Screening crystals that contain potassium for a chosen minimum direct gap

There are 10 crystals that contain potassium to choose from. We want a minimum direct gap of 3.417 eV, with a tolerance of 0.200 eV. GPAW 26.7.0 computes one candidate at a time with PBE0@PBE. The geometry of each crystal was first relaxed with PBEsol.

We already know the mean atomic mass of every candidate. The table lists these values.

| candidate | structure | mean atomic mass (u) |
|---|---|---|
| KF | rock salt | 29.0 |
| KLiBi2O6 | R32 | 56.0 |
| RbKIBr | P4/mmm | 82.8 |
| CsKMgSe2 | P-4m2 | 70.9 |
| K2CaC2O6 | R-3m | 21.7 |
| RbKCl2 | R-3m | 48.9 |
| K2ZnCl2F2 | I4/mmm | 36.1 |
| K2Sn2Se5 | C2/c | 78.9 |
| KNaI2O8 | R-3m | 37.0 |
| KClF2 | R-3m | 28.1 |

Earlier results for crystals that contain potassium show a pattern. Those with a higher mean atomic mass mostly have a smaller minimum direct gap. This guides the choice.

1. K2Sn2Se5 is calculated first. Its minimum direct gap is 2.502 eV.
2. The value is too low. We choose CsKMgSe2, whose mean atomic mass is lower, at 70.9 u. It returns 3.473 eV.

That is the crystal we wanted. The search took two runs.